**Matching a wanted minimum direct gap among crystals that contain nitrogen**

Our goal is a crystal with a minimum direct gap of 3.8 eV, within 0.2 eV, among 11 crystals that contain nitrogen. With HSE06+D3(BJ) in the unnamed plane-wave code, we calculate one candidate at a time until we find one. The crystal structures used here had been relaxed beforehand with PBEsol. Below you find the mean atomic mass of each candidate, taken as known before the search starts.

```
candidate     structure  mean atomic mass (u)
AlN            wurtzite                    20
TiSiN2O              Cc                    24
Sc5AlN6            C2/m                    28
AlN            P6_3/mmc                    20
AlN           NiAs type                    20
Y2ScGaN4            R3m                    44
Sc3GaN4            R-3m                    33
Mg4Si2GeSnN8         P1                    29
Sc3InN4            R-3m                    38
InAlN2             P3m1                    42
Ga3InN4            C2/m                    48
```

Since earlier results for crystals that contain nitrogen show that those with a higher mean atomic mass mostly have a smaller minimum direct gap, we let the mean atomic mass guide our choice. As a first candidate we take AlN (NiAs type), which gives 6.6 eV. Too high. A crystal with a higher mean atomic mass should bring us closer, so we try Sc3InN4 with 38 u, which gives 2.8 eV. A straight line through the last two results puts the target at a mean atomic mass of about 33 u. Nearest remaining: Sc3GaN4 (33 u), which gives 2.8 eV. The result lies below the target. Following the rule of thumb, we pick a crystal whose mean atomic mass is lower, namely Sc5AlN6 (28 u), and obtain 1.5 eV. The rule of thumb fails for Sc5AlN6, whose result lies further from the target than before. The mean atomic mass alone does not settle the matter, and we carry on. Since we are below the target, the next candidate should have a lower mean atomic mass. We choose TiSiN2O, whose mean atomic mass is 24 u, and get 3.8 eV. The search among the crystals is complete, since this one meets the target of 3.8 eV.